Our aim is to tune the strain along [110] under uniaxial stress until the mean nearest-neighbour distance of NbAs (I4_1md) equals 2.5868 Å within 0.0020 Å, with every step computed using HSE06 in the unnamed code. For this question we are restricted to runs at -2.25, -1.5, -0.75 and 0 %.

The first run, at -2.25 %, gives 2.5724 Å. The result up to this point is too low. It is known that stretching a crystal usually moves its atoms apart, so the setting has to be shifted accordingly, and with -0.75 % the calculation gives 2.5993 Å. If the last two results are joined by a straight line, the target falls at about -1.45 %. The closest setting on offer is -1.5 %, which gives 2.5859 Å. This meets the target of 2.5868 Å within the tolerance, and so the search is finished.